# Searching crystals of space group P-3m1 that contain platinum for a wanted elastic constant C33

Goal: find a crystal among 8 crystals of space group P-3m1 that contain platinum with an elastic constant C33 of 186.63 GPa ± 4.00 GPa. Each candidate gets its own PET-MAD-S 1.6 run in UPET 0.3.1.

The table lists the formation energy of each candidate, known from previous calculations.

| candidate | formation energy (eV/atom) |
|---|---|
| Cs4PdPtC4 | -0.1508 |
| Al6CuPt2 | -0.7033 |
| Cu9Au2Pt | -0.0773 |
| Rb4TiPtF12 | -2.9923 |
| Na2PtSi2 | 0.0382 |
| AlCu2Pt | -0.1473 |
| ZnPtSn2 | -0.3423 |
| K2PtSi2 | -0.0680 |

The choice leans on earlier results for crystals of space group P-3m1 that contain platinum, where a higher formation energy has mostly meant a higher elastic constant C33.

The first run is for AlCu2Pt: 272.85 GPa.

The result is above the target, so the next candidate should have a lower formation energy. Al6CuPt2 has -0.7033 eV/atom and comes out at 187.69 GPa.

That is the one. Finished after two runs.